**Finding the pressure that gives In3Cu5O4 (C2/m) a chosen density of states near the Fermi level**

The pressure is varied until the density of states near the Fermi level of In3Cu5O4 (C2/m) comes to 0.215 states/eV per atom, within 0.009 states/eV per atom. The runs use PBEsol in GPAW. The structures were relaxed with a different method, PBE, before these calculations. The search is limited to the settings 0, 5, 10, 15 and 20 GPa, since runs are possible there and nowhere else.

Starting at 5 GPa, the calculation gives 0.145 states/eV per atom. The value is too low. With only one run the direction is unknown, so the next run is at 15 GPa. It gives 0.272 states/eV per atom. A straight line through the last two runs reaches the target at about 10.5 GPa. The nearest available setting is 10 GPa, which gives 0.221 states/eV per atom. That meets the target within the tolerance, so the search finishes with three runs.